For 10 crystals of three elements I look for a heat capacity at 300 K of 24.4 J/(K·mol of atoms), allowing 0.1 J/(K·mol of atoms). The heat capacity at 300 K is calculated in UPET with PET-OMAD-S, one candidate after another. I list the volume per atom of each candidate as found in earlier calculations.

```
candidate  structure  volume per atom (Å³)
La2PS         P4/mmm                  25.8
NaLi7Se4       P-43m                  18.7
PdAsSe         P2_13                  18.8
Al4P3N         P-43m                  17.4
Sr4Se3S        Pm-3m                  29.0
In2AsN         P-4m2                  21.2
Li4BrCl3       Pm-3m                  17.2
YAl2Si2        P-3m1                  19.6
Y3AlC          Pm-3m                  22.6
La4P3Se        Pm-3m                  27.0
```

The choice is guided by a trend seen earlier for crystals of three elements. Where the volume per atom is larger, the heat capacity at 300 K is mostly higher as well.

For Al4P3N, the first candidate, the result is 19.9 J/(K·mol of atoms). That is too low, so I turn to a crystal with a larger volume per atom: Sr4Se3S, whose volume per atom is 29.0 Å³. It gives 24.7 J/(K·mol of atoms). From the last two results, a straight line points to a volume per atom of about 28.3 Å³. I take La4P3Se, whose volume per atom of 27.0 Å³ is the closest remaining, and get 24.9 J/(K·mol of atoms). This goes against the rule: La4P3Se lies further from the target than before. So volume per atom alone does not settle the matter, and I continue. To bring the value down I take La2PS, whose volume per atom of 25.8 Å³ is smaller. It yields 24.3 J/(K·mol of atoms). The search is complete after four runs, since this is the crystal sought.